**Screening of crystals that contain magnesium for a set minimum direct gap**

The aim is to find, among 9 crystals that contain magnesium, one with a minimum direct gap of 4.9 eV, within 0.1 eV. Candidates are calculated one at a time with PBE in VASP.

Each candidate's mean atomic mass is known beforehand and shown in the table below.

| candidate | structure | mean atomic mass (u) |
|---|---|---|
| Mg3Ga2N4 | C2/c | 29.8 |
| MgZn2Te2Se | P3m1 | 81.5 |
| Mg3P2 | P-3m1 | 27.0 |
| CaMgSi2O6 | C2/c | 21.7 |
| MgSnTeSe | P3m1 | 87.4 |
| BaMg2AsP | P4mm | 58.4 |
| MgGeAsN | P3m1 | 46.5 |
| Mg2HgO3 | Cm | 49.5 |
| Mg3TeSeS | Imm2 | 51.9 |

The choice is guided by earlier results for crystals that contain magnesium: those with a higher mean atomic mass mostly have a smaller minimum direct gap.

Mg2HgO3 is the first candidate. Its minimum direct gap is 0.6 eV.

Since the result is too low, CaMgSi2O6 is chosen for its lower mean atomic mass (21.7 u). It gives 5.0 eV.

The search is complete, since this crystal's result is within the tolerance.